## Finding the biaxial strain in the (0001) plane at which Bi2S3 (R-3m) reaches a target in-plane stress

We determine at what biaxial strain in the (0001) plane the in-plane stress of Bi2S3 (R-3m) comes to 0.783 GPa within a tolerance of 0.200 GPa. The calculations are carried out with r2SCAN+D3(BJ) in VASP 6.6.1. Only the settings -1.5, -0.75, +0.75 and +1.5 % are admissible in the runs, which means that the search proceeds over these values alone.

We begin at −1.5 %, where the calculation yields −1.660 GPa. As the current result is too low and more stretching needs more tensile stress, the search continues on the side this indicates, with +0.75 %. That run gives 0.748 GPa. That is close enough to the target, so the search stops at this point, having taken two runs.